At which shear strain between [001] and [010] does the minimum direct gap of GaAl3As4 (Cm) reach 1.440 eV, within 0.008 eV? Calculations with r2SCAN in GPAW answer this. Runs are possible only at 0, +1.5, +3 and +4.5 %.

At 0 %, the first calculation gives 1.491 eV. The first run used an end setting. Its result is too high. So the remaining candidates all lie on one side. The run at +3 % comes next. It yields 1.387 eV. By a straight line through the last two results, the target lies at about +1.5 %. The nearest setting available is +1.5 %. There the result is 1.442 eV. This lies within the tolerance. The search ends after three runs.